Among 10 crystals that contain selenium, the search is for one with a volume per atom of 15.79 Å³ within 0.60 Å³, using PBEsol calculations in GPAW 26.7.0, one candidate at a time. Known in advance, the mean atomic mass of the candidates is shown below.

| candidate | mean atomic mass (u) |
|---|---|
| Ni2SeS (R-3m) | 57.10 |
| Ge2Sn4Te3Se3 (P2/m) | 103.32 |
| Li3V3SeS5 (Cm) | 34.41 |
| Ge2Sb2Te4Se (Cm) | 108.68 |
| Ga2Ag2Te3Se (Fmm2) | 102.12 |
| BeCdTeSe (P3m1) | 82.00 |
| Fe2Se3 (R-3c) | 69.72 |
| Pb4TeSeS2 (Pm) | 137.44 |
| TaAlSe2O2 (Cmmm) | 66.31 |
| Pb3TeSeS (P3m1) | 143.37 |

Earlier results for crystals that contain selenium show that those with a higher mean atomic mass mostly have a larger volume per atom, and this guides the choice.

The first candidate is Pb4TeSeS2, with a volume per atom of 28.76 Å³. The value lies above the target, so the search turns to a lower mean atomic mass and takes TaAlSe2O2, at 66.31 u. This gives 15.38 Å³. This crystal is the one the search was looking for, found after two runs.